The question is at which pressure the lattice parameter c of Ag2Pd (Immm) reaches 8.452 Å, within 0.009 Å. We answer it with EAM calculations in LAMMPS. The available runs are at 0, 3, 6 and 9 GPa only.

The first calculation is at 0 GPa, and it gives 8.523 Å.

The current value is too high, and pressure usually shortens the lattice parameters. So the next run uses 6 GPa. The result is 8.396 Å.

Drawing a line through the last two points puts the target near 3.4 GPa. We take 3 GPa, the closest option, and get 8.455 Å.

That lands within the tolerance around the target 8.452 Å, and we stop.

The following table puts the runs described above side by side, in the sequence they were made.

```
pressure (GPa)  c (Å)
0               8.523
6               8.396
3               8.455
```